# Ga4SbAs2P3 (Cm): reaching a target minimum direct gap by varying the biaxial strain in the (001) plane

For Ga4SbAs2P3 (Cm), we look for the biaxial strain in the (001) plane that brings the minimum direct gap to 0.99 eV, allowing a tolerance of 0.01 eV. Each run is a GLLB-SC calculation in GPAW 26.7.0. Before these calculations, the structures were relaxed with a different method, PBEsol. For this question, results are available only for -2, -1, 0, +1 and +2 %.

The first run, at -1 %, gives 0.96 eV. The result falls short of the target, and we do not yet know which way to go. So we try 0 %, where the value is 0.91 eV. If we draw a straight line through the last two results, it meets the target near -1.6 %. We therefore run at -2 %, the closest available setting, and obtain 0.99 eV. This is within the tolerance, so the search ends here.